At what biaxial strain in the (001) plane would the in-plane stress of MoAs (I4_1md) reach 2.4 GPa, within 0.3 GPa? Calculations with PET-OMAD-S in UPET 0.3.1 were used to find out. Only a fixed set of settings was available for the simulations: -1, -0.5, +0.5 and +1 %.

At +0.5 %, the starting point, the result was 1.2 GPa. The value so far was too low. Since more stretching needs more tensile stress, the next run used +1 %, which gave 2.5 GPa. This matched 2.4 GPa closely enough, and the search was complete.